Which of 11 crystals that contain tin has a volume per atom of 13.7 Å³, within 0.6 Å³? To answer this, the volume per atom is calculated for one candidate at a time with AM05 in ABINIT.

For every candidate, the mean atomic mass is known in advance:

```
candidate              mean atomic mass (u)
SnSe (rock salt)                       98.8
SiSn (P6_3mc)                          73.4
TaIrSn (half-Heusler)                 164.0
SiSn7 (P3m1)                          107.4
SnO2 (rutile)                          50.2
Ba2ZrSnO6 (Fm-3m)                      58.1
SiSn (wurtzite)                        73.4
Sr2ZrSnO6 (Fm-3m)                      48.1
BaSrZrSnO6 (F-43m)                     53.1
GeSn2Te2Se (P-3m1)                    107.4
Ca3SnO (Pm-3m)                         51.0
```

Among crystals that contain tin, a higher mean atomic mass has mostly gone with a larger volume per atom in earlier results, and the choice of candidates is guided by this.

Beginning with Ba2ZrSnO6, the result is 14.4 Å³.

The result is above the target, which points to a crystal with a lower mean atomic mass. BaSrZrSnO6, whose mean atomic mass is 53.1 u, gives 14.1 Å³.

This crystal matches the target within the tolerance and is the one sought.